The question is at what biaxial strain in its plane the mean nearest-neighbour distance of WSeS (single layer) equals 2.4892 Å, give or take 0.0010 Å. Each run is an LAK calculation in VASP. The choice is limited to 0, +0.8, +1.6 and +3.2 %. Settings in between can't be run.

At +0.8 %, the result is 2.4702 Å.

We are too low at the moment. Since stretching a crystal usually moves its atoms apart, +1.6 % is the sensible next step. It comes out at 2.4761 Å.

A straight line through the last two runs reaches the target at about +3.38 %. The nearest available setting is +3.2 %, which gives 2.4887 Å.

So the setting is +3.2 %, giving 2.4887 Å against a target of 2.4892 Å. In total the search took three runs.